Search among crystals of space group P2/c for a given volume per atom

Target: a volume per atom of 11.99 Å³, within 0.50 Å³, among 14 crystals of space group P2/c. Each candidate is calculated separately with PBE in CP2K 2026.2.

Known mean atomic mass of the candidates:

```
candidate  mean atomic mass (u)
TiTaSi4                    56.9
GeSnO4                     42.6
HfTi3O8                    37.5
ZrHfSi4                    63.7
ScTaO4                     48.3
HfTiO4                     48.4
SnPbP2                     97.0
HfSnO4                     60.2
YTaO4                      55.6
GeSn                       95.7
TaAlO4                     45.3
HfTiSi4                    56.4
WGeO4                      53.4
HfTaSi4                    78.6
```

For crystals of space group P2/c, earlier results indicate that the volume per atom is mostly larger when the mean atomic mass is higher. This is used to select candidates.

Run 1: SnPbP2, volume per atom 28.34 Å³.

The value is above the target. The next candidate, GeSnO4, has a lower mean atomic mass (42.6 u) and gives 11.02 Å³.

By a linear estimate, the target corresponds to a mean atomic mass of roughly 45.6 u. Of those left, TaAlO4, at 45.3 u, is the closest and yields 10.24 Å³.

Contrary to the rule, TaAlO4 lies further from the target than the previous candidate, so the mean atomic mass does not determine the result alone. Since the result falls short of the target, the search turns to WGeO4, whose mean atomic mass is higher, at 53.4 u. Its result is 14.54 Å³.

A straight line through the previous two results gives a mean atomic mass of about 48.6 u for the target. Next is HfTiO4 (48.4 u), the nearest remaining, with 12.83 Å³.

From the last two results, a linear estimate places the target at a mean atomic mass of about 45.9 u. The candidate nearest to this is ScTaO4, with a mean atomic mass of 48.3 u. It gives 11.81 Å³.

This crystal satisfies the tolerance for the target value 11.99 Å³, which ends the search after six runs.